### Matching a wanted mean nearest-neighbour distance in Cd2Co3Cu3N2 (P-4m2) by changing the biaxial strain in the (001) plane

You want to know what biaxial strain in the (001) plane brings the mean nearest-neighbour distance of Cd2Co3Cu3N2 (P-4m2) to 2.072 Å, give or take 0.001 Å. I find out with PBEsol in the unnamed code. I can run the calculations at 0, +0.8, +1.6 and +2.4 % and at no other settings.

At 0 %, the first run comes out at 2.066 Å.

The value so far is too low. Since stretching a crystal usually moves its atoms apart, I move to +0.8 %, which gives 2.070 Å.

Since the last step goes the right way without getting there, I try +1.6 %, further on, and get 2.072 Å.

That meets the target: at +1.6 % the value is 2.072 Å, after three runs in all.